**Finding the biaxial strain in the (001) plane that gives Hf8C3N3 (C2/m) a chosen volume per atom**

The task is to find the biaxial strain in the (001) plane at which Hf8C3N3 (C2/m) has a volume per atom of 13.334 Å³. A deviation of 0.030 Å³ is allowed. Each run uses r2SCAN in VASP 6.6.1. Only a fixed set of settings is available. These are -2, -1, 0, +1 and +2 %.

We begin with +1 %. This gives 13.799 Å³. So far the result is too high. Since stretching a crystal usually gives it more volume, we move to 0 %. The result is 13.633 Å³. The last two runs give a linear estimate of about -1.8 %. The nearest available setting is -2 %. There we get 13.319 Å³. The value lies within the tolerance. We stop after three runs.